# A crystal with a chosen Debye temperature among crystals that contain tellurium

Which of 14 crystals that contain tellurium has a Debye temperature of 231 K, within 5 K? Each candidate is calculated in turn. The calculations use SevenNet-l3i5 in SevenNet 0.13.0.

For each candidate, the volume per atom is known from previous calculations. The table collects these values.

```
candidate,volume per atom (Å³)
ZnHgTeSe (P3m1),30.07
ZnCu2GeTe3Se (P1),26.50
GaInTeSe (P2/m),27.05
Ge5Te3SeS (Cm),26.15
GaSbTe3 (Cc),35.99
Cd4Te2SeS (Amm2),31.96
SnPb3Te3S (P4/mmm),32.80
ScCuTe2 (P3m1),26.26
Na2TeO4 (Fddd),16.17
Ge8Te3Se2S3 (C2/m),23.57
Zn3TeO6 (R3),11.25
Cd4TeSe3 (P-43m),31.40
Zn4TeSe2S (P-42m),24.17
BaTiTe3 (P6_3/mmc),31.36
```

The candidates are crystals that contain tellurium. For such crystals that contain tellurium, earlier results link a larger volume per atom with a lower Debye temperature in most cases. The choice relies on this link.

1. The first candidate is Cd4Te2SeS. Its Debye temperature comes out at 164 K.
2. That is too low. The next candidate has a smaller volume per atom. It is Zn4TeSe2S, with a volume per atom of 24.17 Å³. It gives 234 K.

This crystal is the one sought. The search ends.